The aim was to find the biaxial strain in the (100) plane for which NbP (I4_1md) has a minimum optical phonon frequency of 187.97 cm⁻¹, to a tolerance of 0.40 cm⁻¹. Calculations were carried out with PBE in VASP 6.6.1. Runs are available at -4.5, -3, -1.5 and 0 % and at no other settings.

The first calculation, at 0 %, gave 179.92 cm⁻¹.

The result at the limiting setting was too low, which left a single direction open for the search. The value obtained with -1.5 % was 182.14 cm⁻¹.

The last two results, joined by a straight line, point to about -5.4 %. A calculation at the nearest available setting, -4.5 %, gave 187.93 cm⁻¹.

The result is within the tolerance, and no further runs were needed. In total the search took three runs.